Selecting a crystal from crystals of space group I-4 by its band gap

Goal: one of 15 crystals of space group I-4 with a band gap of 1.3 eV, within 0.1 eV. Candidates are calculated singly with PBEsol+D3(BJ) in GPAW. I took the structures from an earlier relaxation with r2SCAN. For every candidate, the mean atomic mass is known in advance and given below.

```
candidate    mean atomic mass (u)
In2CdSe4                    93.99
Mg4BeSe5                    50.11
Al4GaSb5                    78.65
MgZn4S5                     44.61
BeCd4Se5                    85.35
ZnCdSnPbAs4                100.42
AlInAg2Te4                 108.49
InAgAuBSe4                  93.29
BaCaGe2H4O8                 28.42
Al4GaP5                     33.25
Ga2CdSe4                    81.11
AgPbBO4                     55.70
ZnCdSn2As4                  89.36
MgHg4S5                     98.70
Al4GaAs5                    55.23
```

The choice follows what earlier results show for crystals of space group I-4, namely that the band gap tends to fall as the mean atomic mass rises.

The first candidate is Al4GaSb5, with a band gap of 1.0 eV. That is too low, so I take a crystal with a lower mean atomic mass next: AgPbBO4, whose mean atomic mass is 55.70 u. It gives 0.0 eV. The rule of thumb fails for AgPbBO4: its result is further from the target. So the mean atomic mass does not settle it, and I keep searching. We are below the target. The next crystal, BaCaGe2H4O8, has a lower mean atomic mass (28.42 u) and gives 4.2 eV. Drawing a straight line through the last two points, I expect the target near a mean atomic mass of 47.26 u. I take MgZn4S5, at 44.61 u the nearest one left, and get 2.2 eV. Linear estimate from the last two runs: a mean atomic mass of about 51.90 u. Of those left, Mg4BeSe5 (50.11 u) is nearest and gives 2.5 eV. With Mg4BeSe5 the result went the wrong way, which shows that the mean atomic mass is not the only factor. I carry on. To bring the value down, the search moves to a higher mean atomic mass and takes Al4GaAs5 (55.23 u), which gives 1.3 eV. With this crystal the search is complete after six runs.